To settle which biaxial strain in the (001) plane yields a maximum atomic spin moment of 2.107 μB for Mn2CoNi (Pmmm), within 0.005 μB, a series of PBEsol calculations was run in VASP. Runs are available at -1.5, -1, -0.5 and 0 % and at no other settings.

The first run, at -1.5 %, gives 2.045 μB. The search began at the edge of the range, where the result turned out too low. That narrowed the options to settings on one side only, and the following run, with -1 %, gives 2.077 μB. Fitting a straight line to the last two points puts the target near -0.53 %. At -0.5 %, the nearest setting available, the result is 2.109 μB. That is within the tolerance, so the search ends there, after three runs.